Finding a crystal with a set surface energy among films that contain yttrium

The target is a surface energy of 0.939 J/m², within 0.080 J/m². The candidates are 11 films that contain yttrium. Each run uses LDA in the unnamed code on one candidate.

The table shows the mean nearest-neighbour distance for each candidate. These values were obtained in earlier calculations.

```
candidate	crystal structure	film	mean nearest-neighbour distance (Å)
YB6(111)	Pm-3m	11.7 Å	1.78
YBiTeO2(100)	I4mm	3.9 Å	2.29
Y2ScInN4(11-20)	R-3m	5.0 Å	2.15
YSc2In2N5(010)	Imm2	4.6 Å	2.21
YIr2Si2(100)	I4/mmm	6.0 Å	2.47
YP(001)	rock salt	16.8 Å	2.75
LaYO3(001)	C2/m	5.7 Å	2.24
Y4Te4SeS(100)	Imm2	4.4 Å	2.82
La2YScO6(010)	Cm	5.6 Å	2.13
NaYAsBr(11-20)	R3m	4.1 Å	2.72
YTaC2(11-20)	R-3m	8.1 Å	2.19
```

Among films that contain yttrium, a larger mean nearest-neighbour distance mostly goes with a lower surface energy. The search uses this to pick candidates.

A first calculation for YBiTeO2(100) yields a surface energy of 0.790 J/m². This result is too low. A crystal with a smaller mean nearest-neighbour distance is therefore next. This is YSc2In2N5(010), with a mean nearest-neighbour distance of 2.21 Å. It gives 1.098 J/m². A linear estimate gives about 2.25 Å for the mean nearest-neighbour distance. Among the remaining crystals, LaYO3(001) at 2.24 Å is nearest. It gives 0.896 J/m². This is within the tolerance. This crystal is the one sought.